Aim of these runs: find the share of Ti replaced by Sr at which the distance to the site's neighbours of Ti (hcp) comes to 2.9960 Å within 0.0050 Å. Method: HSEsol, program: the unnamed code. The settings available to me are 0, 2.08, 3.12 and 5.56 %, and no others.

I start at 5.56 %, which gives 3.0241 Å.
Result of the first run too high, and that run used the extreme setting at its end of the range. So I can only move one way. 3.12 % gives 3.0111 Å.
Drawing a straight line through the last two results, I expect the target near 0.3 %. I run the closest setting, 0 %, and get 2.8707 Å.
The target lies between the results at 0 % and 3.12 %, so I run 2.08 % next, between the two. Result: 2.9994 Å.
The result matches the target of 2.9960 Å closely enough, so I end the search.